The aim is to find the biaxial strain in the (111) plane at which the volume per atom of ZnS (zinc blende) reaches 18.97 Å³ within 0.02 Å³. Each run uses LDA in SIESTA. Only the settings -0.5, 0, +0.5 and +1 % are available for calculation.

Starting at -0.5 %, the result is 18.84 Å³.

The last result was too low. The relevant physical fact is that stretching a crystal usually gives it more volume. Accordingly, +0.5 % was chosen next. This run gave 19.08 Å³.

A linear estimate gives about +0.04 %. The nearest setting that can be used is 0 %. It gives 18.96 Å³.

The deviation from 18.97 Å³ is within the tolerance. In total, the search took three runs.

The runs described above are summarized below in the order in which they were performed.

\begin{tabular}{lr}
\hline
strain (\%) & volume per atom (Å³) \\
\hline
-0.5 & 18.84 \\
0.5 & 19.08 \\
0 & 18.96 \\
\hline
\end{tabular}